### Picking a crystal by lattice parameter a among crystals of space group R3

The question is which of 10 crystals of space group R3 has a lattice parameter a of 6.5960 Å, within 0.0500 Å. I calculated the lattice parameter a with vdW-DF-cx in SIESTA, one candidate at a time.

The table lists the mean atomic mass of each candidate, which was known beforehand:

| candidate | mean atomic mass (u) |
|---|---|
| Co4SiGe3 | 60 |
| GaAsP2S6 | 40 |
| Mg2GeSnSe6 | 71 |
| Li2ZrWO6 | 38 |
| LaSc2AlO6 | 35 |
| Sc2Br3Cl3 | 54 |
| Sc2GaInS6 | 47 |
| Mg2SiGeSe6 | 62 |
| Co4Si3Ge | 49 |
| LaYScAlO6 | 40 |

The earlier results for crystals of space group R3 point to a trend: a higher mean atomic mass mostly goes along with a larger lattice parameter a. That's what guides the choice here.

First up: LaSc2AlO6, with a lattice parameter a of 5.4405 Å.

Since the result is below the target, I picked a crystal with a higher mean atomic mass, Co4SiGe3 with 60 u, and got 6.4655 Å.

Going by a straight line through the last two results, the target sits at roughly 63 u in mean atomic mass. Next is Mg2SiGeSe6 (62 u), the closest match left, at 6.5718 Å.

It's within the tolerance, so this is the one. Total: three runs.